Picking one of the crystals that contain gallium by its Debye temperature

The task: among 10 crystals that contain gallium, find one whose Debye temperature is 255 K, within 4 K. We run PET-OMat-S+D3(BJ) in UPET for one crystal at a time. Here is the mean nearest-neighbour distance of each candidate, as found in earlier calculations.

| candidate | structure | mean nearest-neighbour distance (Å) |
|---|---|---|
| Ga2InP3 | P3m1 | 2.3835 |
| Ga4InAsP4 | I-4 | 2.3868 |
| Ga4InAs5 | I-4 | 2.4803 |
| Sr2CaGa3Sn3H3 | R3 | 2.1690 |
| AlGa2In2P5 | C222 | 2.4052 |
| AlGa5Sb6 | Cm | 2.6545 |
| YGaN2 | P-4m2 | 2.0734 |
| Ga3InSb4 | P-43m | 2.6861 |
| Ga2CdGeAs4 | I-42m | 2.4763 |
| Ga3InN4 | P-4m2 | 1.9882 |

Among crystals that contain gallium, a larger mean nearest-neighbour distance mostly goes with a lower Debye temperature, according to earlier results. That helps us pick the next candidate.

We start with Ga2CdGeAs4. The result is 271 K. Too high. The next candidate should have a larger mean nearest-neighbour distance. We choose AlGa5Sb6, whose mean nearest-neighbour distance is 2.6545 Å, and get 256 K. That is close enough to 255 K. This crystal is the one we wanted.